Among 8 crystals of space group Pmm2 that contain tin, we look for one with a Young's modulus of 100 GPa within 3 GPa. PBEsol calculations in the unnamed code handle one candidate after the other. Earlier calculations give the mean nearest-neighbour distance of each candidate, listed below.

| candidate | mean nearest-neighbour distance (Å) |
|---|---|
| BaZr2SnO6 | 2.150 |
| Ti2SnPb3O9 | 2.029 |
| Si5Sn3 | 2.470 |
| Si7Sn | 2.378 |
| CdAg5Sn2 | 2.925 |
| SiSn | 2.549 |
| Li3Ag3Sn2 | 2.841 |
| SnPbTe2 | 3.151 |

The search draws on a trend from earlier results: crystals of space group Pmm2 that contain tin with a larger mean nearest-neighbour distance mostly have a lower Young's modulus.

The search begins with Li3Ag3Sn2, which gives 77 GPa. To raise the value, the next candidate is SiSn, with a smaller mean nearest-neighbour distance of 2.549 Å. It gives 77 GPa. Since the value is too low, we move to a smaller mean nearest-neighbour distance and calculate Si7Sn (2.378 Å), which yields 133 GPa. A linear estimate from the last two results places the target near a mean nearest-neighbour distance of 2.479 Å. The closest remaining candidate is Si5Sn3, at 2.470 Å, which yields 93 GPa. The results so far and the search rule suggest that the wanted crystal should have a mean nearest-neighbour distance between 2.378 Å and 2.470 Å. No untried candidate falls in this range, so the search stops here. Across four runs, the closest value is 93 GPa, for Si5Sn3.